Task: among 8 crystals that contain aluminium, find one with a shear modulus of 76.01 GPa (tolerance 2.00 GPa). Method: PBE+D3(BJ), in SIESTA 5.4.2, one candidate per run. Volume per atom of the candidates, from earlier calculations:

```
candidate     structure  volume per atom (Å³)
Al2CuAgSe4          I-4                 23.32
AlN         zinc blende                 10.50
Al2SbAs           P-4m2                 26.18
AlP         zinc blende                 20.50
AlSb        zinc blende                 29.48
AlAs        zinc blende                 23.19
AlGaIn2O6         P-6m2                 11.55
Al4Sb3As          P-43m                 27.79
```

Among crystals that contain aluminium, a larger volume per atom has mostly gone with a lower shear modulus in earlier results. The choice of candidate follows this trend. Starting with AlAs, the shear modulus comes out as 39.95 GPa. Since the last result is too low, the next candidate has a smaller volume per atom: AlGaIn2O6, at 11.55 Å³, giving 76.42 GPa. The result matches the target 76.01 GPa, so this is the crystal looked for. The search stops after two runs.